Calculations with r2SCAN in VASP are used to determine the pressure at which CdCu2SnSe4 (I-42m) attains a volume per atom of 23.8 Å³, to within 0.1 Å³. The calculations, however, can be carried out only at the settings 0, 1, 2 and 4 GPa, and the answer must therefore be sought among these values.

Starting at 0 GPa, one obtains 24.6 Å³. It is known that pressure lowers the volume per atom. With the current value too high, this fixes the side on which the search must continue, and the run with 2 GPa returned 23.8 Å³. The run at 2 GPa gives 23.8 Å³, which lies within the tolerance, so 2 GPa is the answer.